We want to know at which biaxial strain in the (110) plane the density of CsPbBr2Cl (P4/mmm) reaches 4.708 g/cm³, within 0.009 g/cm³. We answer this with LDA calculations in VASP. Runs are available at -2, -1, 0, +1 and +2 % and at no other settings.

At +1 %, the starting point, the calculation yields 4.749 g/cm³.
The value obtained so far is too high. Since stretching a crystal usually lowers its density, the next run uses +2 %, which gives 4.706 g/cm³.
The result is close enough to the target of 4.708 g/cm³, and no further runs are needed.
By interpolation, the setting for exactly 4.708 g/cm³ lies at about +1.95 %.